The question is which biaxial strain in its plane brings the band gap of WTeSe (single layer) to 1.17 eV, within 0.03 eV. It is answered by PBE calculations carried out with GPAW. Runs are available at 0, +1.5, +3 and +4.5 % and at no intermediate or further settings.

At +4.5 %, the first calculation gives 0.69 eV.

With the first run at the edge of the range giving too low a value, the search could only move in one direction. +1.5 % was therefore used next and gave 1.19 eV.

This is within the tolerance, so the search ends after two runs.